Calculations with r2SCAN in VASP 6.6.1, carried out for one candidate at a time, are used to find which of 11 crystals of four elements has a formation energy of -0.91 eV/atom within 0.10 eV/atom. The table below lists the mean nearest-neighbour distance of each candidate, taken from earlier calculations.

| candidate | mean nearest-neighbour distance (Å) |
|---|---|
| BaPbPBr (Pmm2) | 2.92 |
| Sr3VPO8 (R3m) | 1.82 |
| TlPd6BBi (P-6) | 2.52 |
| Y2GaInN4 (P-42m) | 2.09 |
| NiIrSiGe (Pmm2) | 2.42 |
| SiGe2SnPb8 (I4/mmm) | 3.08 |
| Ta2NbVN4 (Amm2) | 2.17 |
| LaMgScO4 (Aem2) | 2.02 |
| HfSi2SnO8 (Imm2) | 1.81 |
| Mg3Zn3Se4S2 (P-4m2) | 2.44 |
| TaNb3Mo2C3 (P3m1) | 2.16 |

In earlier work on crystals of four elements, crystals with a larger mean nearest-neighbour distance were mostly found to have a higher formation energy. The search uses this tendency to select candidates. The first candidate is LaMgScO4, with a formation energy of -3.41 eV/atom. This is too low, so a crystal with a larger mean nearest-neighbour distance is taken next: BaPbPBr, whose mean nearest-neighbour distance is 2.92 Å. It gives -0.97 eV/atom. With its result inside the tolerance, this crystal is the one sought, and no further candidates are examined.